The aim is to find the thickness of a film with (11-20) faces at which the band gap of Cd4SeS3 (P3m1) equals 1.93 eV to within 0.04 eV. Calculations were performed with AM05 in SIESTA. The calculations used crystal structures that had been relaxed with PBE. Calculations are available only at 4.2, 6.4, 8.5 and 10.6 Å.

At 6.4 Å, the first calculation yields 2.12 eV.
The result lies above the target. A second run at 10.6 Å, needed to establish the direction, gives 1.73 eV.
With the target between the values at 6.4 Å and 10.6 Å, the next setting is 8.5 Å. The result is 1.94 eV.
This value lies within the tolerance of the target, and the search stops here.

All runs are summarized in the table below, in the sequence in which they were carried out.

| thickness (Å) | band gap (eV) |
|---|---|
| 6.4 | 2.12 |
| 10.6 | 1.73 |
| 8.5 | 1.94 |